Finding a crystal with a given band gap among crystals of space group R-3m

Task: among 8 crystals of space group R-3m, find one with a band gap of 0.7 eV, within 0.1 eV. Each candidate is calculated in turn with mBEEF in VASP. The geometries used here were relaxed with another method, HSE06. The candidates and their known mean atomic mass are listed here.

| candidate | mean atomic mass (u) |
|---|---|
| YCuO2 | 46.1 |
| InAgO2 | 63.7 |
| YCuS2 | 54.1 |
| GaAgO2 | 52.4 |
| GaCuS2 | 49.3 |
| AlCuS2 | 38.7 |
| ScCuS2 | 43.2 |
| CuInS2 | 60.6 |

Among crystals of space group R-3m, earlier results link mean atomic mass and band gap. A higher mean atomic mass mostly means a smaller band gap. We pick candidates on that basis.

1. First candidate: GaCuS2. Result: 1.1 eV.
2. The value is too high. A higher mean atomic mass should help, so we try YCuS2 (54.1 u). It gives 2.5 eV.
3. The result for YCuS2 moved away from the target. This goes against the rule of thumb. So the mean atomic mass is not all that counts. The search goes on. Since the value is too high, I chose InAgO2, with a mean atomic mass of 63.7 u, which is higher. The result is 0.7 eV.

This is the crystal we were looking for.